## Searching crystals that contain phosphorus for a target minimum direct gap

Target: a minimum direct gap of 5.7 eV, within 0.2 eV. Candidates: 8 crystals that contain phosphorus. Method: PBE+D3(BJ) in VASP 6.6.1, one crystal per run. Structural relaxation was done separately, with PBEsol, ahead of the calculations reported here. The candidates and their known mean atomic mass are listed below.

```
candidate,structure,mean atomic mass (u)
Cd2PI,R3m,95.7
BiPO4,P2_1/c,50.7
Al2In4Sb3P3,Cm,81.0
Al2SbP,P3m1,51.7
AlInAsP,Pmm2,61.9
AlPO4,I-4,20.3
In7As3P4,Cm,82.3
NaZnP,P4/nmm,39.8
```

Among crystals that contain phosphorus, a higher mean atomic mass has mostly gone with a smaller minimum direct gap in earlier results, and this guides which candidate to try next. The first candidate is NaZnP, and its minimum direct gap comes out at 0.9 eV. Too low. We move to a crystal with a lower mean atomic mass, namely AlPO4 (20.3 u), which gives 5.7 eV. This crystal falls within the tolerance of the target, so the search ends with it.